The question is this. At which strain along [110] under uniaxial stress does the maximum atomic spin moment of Mn2In8CuAu (P422) reach 3.46 μB, within 0.01 μB? We answer it with calculations using PBE in SIESTA. Runs can only be made at -2, -1, 0, +1 and +2 %.

We start at 0 %. The result is 3.48 μB.

Too high. Since one run gives no direction, the next run is at +2 %, and it yields 3.52 μB.

Following the straight line through the last two runs leads to about -1.0 %. So the next run is at -1 %, which yields 3.46 μB.

The result lies within the tolerance, so no further runs are needed.